Problem: find one of 13 crystals that contain molybdenum with a mean nearest-neighbour distance of 2.781 Å, allowing 0.006 Å. Calculations use EAM in LAMMPS, one candidate at a time.

Each candidate's mean atomic mass, known in advance, is given below.

\begin{tabular}{lr}
\hline
candidate & mean atomic mass (u) \\
\hline
CoMo3 (Immm) & 87 \\
TiCu2Mo (Pmn2\_1) & 68 \\
TaMo6 (Fmmm) & 108 \\
WMo5 (C2/m) & 111 \\
TiMo7 (Im-3m) & 90 \\
W2Mo (P-3m1) & 155 \\
TiTa4Mo5 (P4/mmm) & 125 \\
FeMo (Cmmm) & 76 \\
W3Mo5 (C2) & 129 \\
TaWMo (Cmmm) & 154 \\
W3Mo2 (Fmmm) & 149 \\
Ta3Mo (P2/m) & 160 \\
TaMo (P4/mmm) & 138 \\
\hline
\end{tabular}

Earlier results for crystals that contain molybdenum show that those with a higher mean atomic mass mostly have a larger mean nearest-neighbour distance. This guides the choice of the next candidate.

The first candidate is TiMo7. Its mean nearest-neighbour distance comes out as 2.738 Å. This is too low, so a crystal with a higher mean atomic mass is tried next: WMo5, whose mean atomic mass is 111 u. It gives 2.726 Å. WMo5 does not follow the expected trend, and its result lies further from the target. Factors other than the mean atomic mass play a part. We continue. To bring the result up, we pick a crystal with a higher mean atomic mass, namely TaMo at 138 u. The calculation gives 2.778 Å. The result meets the target of 2.781 Å, so this is the crystal that was looked for.